The search covers 9 films that contain antimony. Goal: an ionisation energy of 5.47 eV, within 0.07 eV. Each candidate is run separately with PBE in VASP 6.6.1.

For each candidate, earlier calculations have already given the mean nearest-neighbour distance:

```
candidate	crystal structure	film	mean nearest-neighbour distance (Å)
Al5Sb2As3(110)	–	10 Å, Sb at the surface	2.49
Ga5Sb4As(100)	I-4m2	6.5 Å	2.63
Al3SbAsP(11-20)	P3m1	6.2 Å	2.45
AlGa2SbP2(11-20)	P3m1	4.1 Å	2.37
AlGaIn2Sb4(11-20)	R3m	6.8 Å	2.75
In3Sb2As(100)	Imm2	4.6 Å	2.71
Ba2AgSb(110)	Heusler	11.8 Å	3.53
Sb4Te3Se3(010)	C2/m	4.1 Å	2.67
NaZnSb(100)	–	9 Å, Zn at the surface	2.85
```

For films that contain antimony, a larger mean nearest-neighbour distance has mostly come with a lower ionisation energy in earlier results, and the choice uses this.

A first run on Sb4Te3Se3(010) returns an ionisation energy of 5.00 eV. Below target, so Al5Sb2As3(110) is chosen for its smaller mean nearest-neighbour distance of 2.49 Å. It yields 4.72 eV. The result for Al5Sb2As3(110) moved away from the target, against the rule of thumb. Mean nearest-neighbour distance is not all that counts. To bring the value up, the next candidate has a smaller mean nearest-neighbour distance: AlGa2SbP2(11-20) (2.37 Å). It returns 5.45 eV. Done in three runs: this crystal is the one that was looked for.